The task is to pick from 9 crystals that contain silicon the one whose transverse speed of sound comes within 0.1 km/s of 2.0 km/s. Calculations with PBE in the unnamed code are run for one candidate at a time. We begin with the mean atomic mass, already known for each candidate and collected in the table.

```
candidate      structure  mean atomic mass (u)
Si3Ge2SnN8            Pm                  32.9
HfSi3O8             P2/m                  32.6
Zn4SiGeSn2O12         R3                  39.6
Si2Ge3Sn          Cmc2_1                  65.5
SiSn7               P3m1                 107.4
WSiGe               Pmmn                  94.9
W2SiC             P4/mmm                 101.9
Co3IrSi4              R3                  60.2
In4Si3GeO14         R-3m                  38.2
```

Earlier results for crystals that contain silicon show that mean atomic mass and transverse speed of sound mostly move in opposite directions, so that a higher mean atomic mass tends to go with a smaller value of transverse speed of sound. We use this to guide the choice among the candidates.

1. We start with HfSi3O8, for which the calculation gives 5.2 km/s.
2. Since the result is too high, we choose SiSn7, whose mean atomic mass of 107.4 u is higher. The calculation gives 2.0 km/s.

This crystal is therefore the one we were looking for.